The task for AuBi (NiAs type) is to find the share of Bi replaced by In that brings its volume per atom to 25.44 Å³, within 0.20 Å³, using HSE06 calculations in the unnamed plane-wave code. Only 0, 16.7, 50, 83.3 and 100 % are available as settings for the runs.

A first run is made at 100 % and gives 22.49 Å³.

Since the opening run already used the extreme setting and fell short, the search can only move one way from here. Running 83.3 % next: 23.02 Å³.

The target should fall at about 7 %, going by a straight line through the last two runs. 0 % is the nearest available choice and gives 25.51 Å³.

Close enough to 25.44 Å³. Done after three runs.